### Finding the pressure that gives Sr2Zr2P3Cl3 (Amm2) a set lattice parameter c

VASP calculations with PBE guide the search. The target is a lattice parameter c of 12.7323 Å for Sr2Zr2P3Cl3 (Amm2), within 0.0300 Å. We vary the pressure. Our data set gives results at 0, 0.5, 1 and 2 GPa only.

We start at 0 GPa. The result is 13.0790 Å. Our current result is too high. Because pressure usually shortens the lattice parameters, we choose 0.5 GPa next. That run gives 12.8861 Å. We draw a straight line through the last two results. It hits the target near 0.90 GPa. We run at 1 GPa, the closest setting, and get 12.7413 Å. This meets the target of 12.7323 Å. The search ends.